Matching a wanted bulk modulus within crystals of space group P3m1 that contain platinum

The task is to find, among 10 crystals of space group P3m1 that contain platinum, a crystal with a bulk modulus of 130 GPa to within 6 GPa. Each candidate is calculated in turn with PBEsol in the unnamed code.

The formation energy of each candidate is known from earlier calculations and is listed in the following table.

```
candidate  formation energy (eV/atom)
AlCuPt2                       -0.3247
AlCuPt                        -0.3447
Cu3AgPt2                      -0.0590
Al3CuPt                       -0.6049
Al3NiPt                       -0.7966
CuPtIrRu                       0.0666
Al2CuPt                       -0.2644
Pt2RhIr                        0.0326
TiAl2Pt                       -0.4308
Ti2AlPt                       -0.4526
```

Previous results for crystals of space group P3m1 that contain platinum suggest that their bulk modulus mostly rises with the formation energy, being higher where the formation energy is higher. This relation guided which candidates were tried. The search starts with CuPtIrRu, for which the bulk modulus is 279 GPa. The value exceeds the target, so the next candidate has a lower formation energy. This is Al3CuPt, with -0.6049 eV/atom, and it gives 135 GPa. The search thus ends with this crystal as the one that was sought.